The task is to find which of 14 crystals that contain sulfur has a band gap of 2.27 eV, within 0.20 eV. The band gap is calculated for one candidate at a time, with DD-RSH-CAM in VASP 6.6.1. All structures had first been relaxed with r2SCAN+D3(BJ). The mean atomic mass of every candidate is already known. It is listed below.

| candidate | structure | mean atomic mass (u) |
|---|---|---|
| BeS | P-3m1 | 21 |
| PtS2 | CdI2 type | 86 |
| GaInS2 | C2/m | 62 |
| In4SeS3 | P1 | 79 |
| Bi4Te4SeS | P2/m | 146 |
| SnS2 | P6_3mc | 61 |
| H3C3S | P2_1/c | 10 |
| CS2 | Pnma | 25 |
| InS | C2/m | 73 |
| CSO | R3m | 20 |
| Ga3InS4 | Cm | 57 |
| H2C5S2BrN2 | P2_1/c | 20 |
| H2C9S2N2Cl2 | P-1 | 16 |
| Pt3SnS8 | P-3m1 | 80 |

Earlier results cover crystals that contain sulfur. In them, a smaller band gap usually accompanies a higher mean atomic mass. That trend guides which candidate comes next. A first calculation for CS2 gives 5.50 eV. The result is above the target. So a crystal with a higher mean atomic mass comes next: PtS2, at 86 u. It yields 0.95 eV. Drawn straight through the last two results, the line meets the target near 68 u in mean atomic mass. InS comes nearest of the rest, at 73 u. The value is 1.95 eV. Linear estimate: the target lies at a mean atomic mass of about 69 u. Among those left, GaInS2 is closest, with 62 u. It gives 2.35 eV. The target is met by GaInS2, with 2.35 eV. In all, four runs were made.